In this exercise we ask at which biaxial strain in the (001) plane the strain normal to the plane of Sr2TiNbO6 (P4/mmm) reaches -0.456 %, within 0.050 %. We answer the question with PBEsol calculations in SIESTA 5.4.2. Only -1, -0.5, +0.5 and +1 % are available as settings for the runs, and any answer must be chosen from among them.

At -0.5 %, where we start, the calculation gives 0.243 %. Since the value is too high and a crystal that is stretched in a plane usually gets thinner across it, there is no need to test settings on the other side. The next run, at +1 %, produces -0.445 %. This result is within the tolerance, which completes the search.